## Determination of the pressure at which CuInS2 (I-42d) attains a target lattice parameter c

The aim is to find the pressure at which the lattice parameter c of CuInS2 (I-42d) equals 10.826 Å to within 0.010 Å. Calculations were performed with PBEsol in GPAW 26.7.0. Within this data set, the setting takes the values 0, 1.5, 3, 4.5 and 6 GPa only.

The first run, at 0 GPa, gives 11.058 Å.

The value obtained so far is too high, and pressure usually shortens the lattice parameters. The search therefore moved to 1.5 GPa, where the result is 10.994 Å.

Drawing a straight line through the last two points places the target at about 5.4 GPa. The run at 6 GPa, the nearest available setting, gives 10.833 Å.

The deviation from the target of 10.826 Å is within the tolerance, and the search ends after three runs.